Share of K replaced by Rb needed for a target lattice parameter c in K3Ta3B2O12 (P-62m)

Target: a lattice parameter c of 3.9101 Å for K3Ta3B2O12 (P-62m), within 0.0010 Å. Setting varied: share of K replaced by Rb. Method: PBEsol in SIESTA. The data set covers 0, 33.3, 66.7 and 100 % and no other settings.

The first run, at 66.7 %, gives 3.9179 Å. This is above the target, and the direction is not yet known. The next run is at 100 % and gives 3.9264 Å. A linear estimate from the last two runs gives about 36 %. We run at the nearest setting, 33.3 %, and get 3.9101 Å. This is close enough to 3.9101 Å. The search is complete.